We want to find the strain along [100] under uniaxial stress at which GaIn3AsN3 (Pm) has a density of 6.681 g/cm³, give or take 0.004 g/cm³. To get there we run LDA calculations in CP2K. The list of possible settings is short: -3.6, -2.4, -1.2 and 0 %. Nothing outside that list can be run.

The first run is at 0 %, and it gives 6.598 g/cm³.

The result is too low. It helps to recall that stretching a crystal usually lowers its density. Following that, we try -1.2 %, which gives 6.628 g/cm³.

A straight line through the two most recent points crosses the target at about -3.3 %. Running at the nearest setting, -3.6 %, gives 6.683 g/cm³.

This is close enough to 6.681 g/cm³, and we can stop after three runs.